**Searching crystals with the zinc-blende structure for one with the wanted minimum direct gap**

Here is how I searched 8 crystals with the zinc-blende structure for a minimum direct gap of 3.4 eV, to within 0.1 eV. Each candidate was calculated separately with PBE+D3(BJ) in PySCF 2.15.1. The structures themselves come from an earlier relaxation with PBEsol.

For guidance I used the known mean atomic mass of each candidate, given in this table.

```
candidate	mean atomic mass (u)
CdTe	120.0
BSb	66.3
BaS	84.7
AlSb	74.4
BN	12.4
CdS	72.2
BAs	42.9
InP	72.9
```

Among crystals with the zinc-blende structure, a higher mean atomic mass has mostly gone with a smaller minimum direct gap in earlier results. I let that steer which candidate to try.

I started with CdS, whose minimum direct gap came out at 1.1 eV. As the last result was too low, the search moved to a lower mean atomic mass and took BSb (66.3 u), giving 3.0 eV. Too low. Next I took BAs, whose mean atomic mass is lower (42.9 u), and got 3.3 eV. So this is the crystal I was looking for, and I stopped after three runs.